Search among crystals that contain indium for a given effective electron mass

Target: an effective electron mass of 0.42 mₑ, within 0.01 mₑ, among 8 crystals that contain indium. Each candidate is calculated separately with PBE in GPAW. Lattice parameters and atomic positions come from an earlier relaxation with PBEsol. Earlier calculations give the following values of the band gap for the candidates.

```
candidate   structure  band gap (eV)
Ga4InAs5          I-4          0.342
Sc3Ga2InN6       P2/m          1.214
CsRbInAgF6      F-43m          1.856
AlInP2          P-4m2          1.629
Al3GaInAs5         Cm          0.986
ScInCu2O4        P2/m          1.375
ScInO3            R32          2.961
ScInO3             R3          3.116
```

In earlier results for crystals that contain indium, band gap and effective electron mass mostly rise together, with a larger band gap corresponding to a larger effective electron mass. Candidates are chosen accordingly. First, ScInO3 (R32) is calculated, giving 0.36 mₑ. The value is below the target. The next candidate, ScInO3 (R3), has a larger band gap (3.116 eV) and gives 0.42 mₑ. This crystal satisfies the tolerance for the target value 0.42 mₑ, which ends the search after two runs.